**Identification of a crystal with a specified density among crystals of space group R-3m that contain nitrogen**

Among 13 crystals of space group R-3m that contain nitrogen, the one with a density of 9.48 g/cm³, within 0.30 g/cm³, is sought. The density is calculated with r2SCAN+rVV10 in VASP 6.6.1 for one candidate at a time.

Before the search, the mean atomic mass of each candidate is already available, as shown in the following table.

```
candidate  mean atomic mass (u)
Ca2N                         31
ZrGeN2                       48
TaMo3N4                      66
HfGeN2                       70
Ba2N                         96
Sr2N                         63
TaNb4N5                      62
ScGaN2                       36
ZrNCl                        47
Zr3TaN4                      64
HfBrN                        91
ScInN2                       47
Ta2N                        125
```

Candidates are selected using a trend found in earlier results for crystals of space group R-3m that contain nitrogen: those with a higher mean atomic mass mostly have a higher density. The first candidate is TaMo3N4, for which a density of 10.62 g/cm³ is obtained. The last result exceeds the target. A candidate with a lower mean atomic mass is therefore calculated: TaNb4N5 (62 u), which yields 9.48 g/cm³. With this result inside the tolerance, the crystal is identified as the one sought, after two runs.